The target is an electron affinity of 5.02 eV for InN (wurtzite), to within 0.03 eV. Runs with PBEsol in VASP 6.6.1 at different values of the thickness of a film with (11-20) faces are used to locate it. The geometries were taken from an earlier relaxation with PBE. Only the settings 3.6, 5.4, 7.2 and 9 Å were available for the runs.

At 5.4 Å, the starting point, the result is 4.90 eV. The value is below the target. Since one run alone does not indicate the direction, we try 9 Å, which gives 5.04 eV. The result is close enough to the target of 5.02 eV, and the search stops after two runs.